Search over strain along [1-100] under uniaxial stress for a set volume per atom in Zn2CdTe3 (P3m1)

The target is a volume per atom of 30.898 Å³ for Zn2CdTe3 (P3m1), with a tolerance of 0.030 Å³. The setting varied is strain along [1-100] under uniaxial stress. Each run is a PET-MAD-S 1.6 calculation in UPET 0.3.1. Runs are available only at -2, -1, 0, +1 and +2 %.

Starting at 0 % gives a value of 30.648 Å³.

So far the result is too low. Since stretching a crystal usually gives it more volume, the search moves to +2 %. The value there is 30.913 Å³. The search ends here, after two runs. The result is within the tolerance.